### Determination of the pressure that yields a prescribed minimum direct gap in CaSO4 (F-43m)

The aim is a minimum direct gap of 5.29 eV for CaSO4 (F-43m), with a tolerance of 0.01 eV. The required pressure is located by a series of PBEsol calculations in Quantum ESPRESSO. The settings considered here are restricted to 0, 1, 2 and 3 GPa.

Starting at 0 GPa, the calculation gives 5.16 eV.

The first calculation used the setting at one end of the range and gave a value below the target. The search was accordingly restricted to the remaining side, where 2 GPa yielded 5.25 eV.

From a straight line through the two most recent results, the target is expected at about 2.9 GPa. The run is made at 3 GPa, the nearest available setting, and gives 5.29 eV.

This lies within the tolerance, and the search was concluded after three runs.

For reference, the runs discussed above are collected in the table below in the sequence in which they were carried out.

```
pressure (GPa)  minimum direct gap (eV)
0                                  5.16
2                                  5.25
3                                  5.29
```